## Search among crystals of space group Fm-3m for a crystal with a set shear modulus

Among 16 crystals of space group Fm-3m, a crystal with a shear modulus of 79.32 GPa, within 4.00 GPa, is sought. Candidates are calculated one after the other with PBE in SIESTA. The formation energy of each candidate, as known from earlier calculations, is listed in the following table.

| candidate | formation energy (eV/atom) |
|---|---|
| BaSrHf2O6 | -3.46 |
| NaZn2CuH6 | 0.28 |
| K2LiAlF6 | -3.33 |
| Sr6BiSbN2 | -1.10 |
| ZrTaCl6 | -1.45 |
| Ba2ZrPbO6 | -2.64 |
| Sr2MgBiO6 | -1.96 |
| Na2LiAlF6 | -3.24 |
| SrTi2PbO6 | -2.84 |
| Ba2NbAlO6 | -3.03 |
| SrTi2SnO6 | -2.80 |
| Ta3Nb | 0.01 |
| Ti6AlTlN2 | -0.94 |
| FeCu2H6 | 0.26 |
| Sr2ZrPbO6 | -2.57 |
| Ba2TaSnO6 | -2.61 |

For crystals of space group Fm-3m, it is known from earlier results that a higher formation energy mostly goes with a lower shear modulus. Candidates are chosen with this in mind.

A first calculation was made for BaSrHf2O6, giving 101.82 GPa. The last result lies above the target, which points to a crystal with a higher formation energy. Sr2ZrPbO6, at -2.57 eV/atom, produces 60.89 GPa. A straight line through the last two results puts the target at a formation energy of about -2.97 eV/atom. Of the remaining candidates, Ba2NbAlO6 comes nearest (-3.03 eV/atom), and it gave 99.85 GPa. The linear estimate based on the last two results is a formation energy of about -2.79 eV/atom. Since SrTi2SnO6, with -2.80 eV/atom, comes nearest among the remaining candidates, it was chosen, and 101.18 GPa was found. With SrTi2SnO6, the result moved in the wrong direction, contrary to the rule of thumb. The formation energy alone is evidently not decisive, and the search was carried on. Since the result was too high, Ba2TaSnO6 was chosen next for its higher formation energy of -2.61 eV/atom. A value of 63.89 GPa was obtained. To bring the result up, a candidate with a lower formation energy is needed. The next calculation is for Ba2ZrPbO6, with a formation energy of -2.64 eV/atom, and gives 77.21 GPa. The result matches the target, 79.32 GPa, and this crystal is accepted. The search is completed after six runs.